# Locating a required minimum direct gap among crystals that contain tellurium

Problem: 12 crystals that contain tellurium are candidates for a minimum direct gap of 0.93 eV, within 0.05 eV. We calculate them one by one with HSE06 in VASP 6.6.1. The structures had been relaxed beforehand with a different method, r2SCAN+D3(BJ).

For each candidate, the mean atomic mass is given:

```
candidate  structure  mean atomic mass (u)
In4TeSeS2       P3m1                  91.2
PtSnTe2S2       P2/m                 105.5
W4Te3Se5        P3m1                 126.1
Sc2Te2S           Cm                  75.4
WMo3Te2S6       Imm2                  76.6
WMoTe2Se2      P-6m2                 115.5
Ga4TeSeS2       P3m1                  68.7
Al4TeSeS2       P3m1                  47.3
Bi3SbTe6          Pm                 151.4
MoTeS            R3m                  85.2
Ga4TeSe3        P3m1                  80.4
InSbTe2Se        R3m                 114.2
```

Use the trend found earlier for crystals that contain tellurium: a higher mean atomic mass mostly means a smaller minimum direct gap.

We start with MoTeS: 1.87 eV.

This is too high, so a crystal with a higher mean atomic mass comes next: Bi3SbTe6, with a mean atomic mass of 151.4 u. It gives 0.70 eV.

By a straight line through the last two points, the target needs a mean atomic mass near 138.4 u. W4Te3Se5, with 126.1 u, is closest among the rest and yields 0.71 eV.

Since the value is too low, InSbTe2Se follows, its mean atomic mass being lower at 114.2 u. It yields 0.58 eV.

The result for InSbTe2Se moved away from the target, against the rule of thumb, so mean atomic mass is not all that counts. The search goes on. Since the value is too low, In4TeSeS2 follows, its mean atomic mass being lower at 91.2 u. It yields 0.96 eV.

This crystal meets the tolerance and ends the search.